## Controlling the band gap of AlIn3O6 (R3) through the strain along [1-100] under uniaxial stress

Which strain along [1-100] under uniaxial stress brings the band gap of AlIn3O6 (R3) to 1.665 eV, within 0.004 eV, was established by successive PBEsol calculations with GPAW. Only the settings -0.75, 0, +0.75 and +1.5 % can be examined, as the runs are restricted to these values.

At 0 %, the initial run yields 1.731 eV. The result lies above the target. To find out which way to go, a further run at +0.75 % was performed, which gives 1.700 eV.

From the last two runs, a linear estimate puts the target at roughly +1.60 %. The closest setting that can be used is +1.5 %, where the value is 1.665 eV. That result falls within the tolerance, which brought the search to an end.